## Finding the biaxial strain in the (001) plane at which KLaRu2O6 (P4/mmm) reaches a given volume per atom

For KLaRu2O6 (P4/mmm), the volume per atom depends on the biaxial strain in the (001) plane. Using PBEsol in Quantum ESPRESSO, we search for the biaxial strain in the (001) plane that gives 12.215 Å³, within 0.050 Å³. Consider only -3, -1.5, 0, +1.5 and +3 %, since runs at any other setting are not possible here.

Start with 0 %. The result is 11.895 Å³. The current result is too low. It is known that stretching a crystal usually gives it more volume. The search therefore moves to +1.5 %, which gives 12.105 Å³. We proceed further, to +3 %, because the previous step fell short. It gives 12.358 Å³. The target 12.215 Å³ is bracketed by the adjacent settings +1.5 % and +3 %, but no setting gives a result within the tolerance. Of the two, +1.5 % is closer, at 12.105 Å³. A linear estimate places the target at about +2.2 %.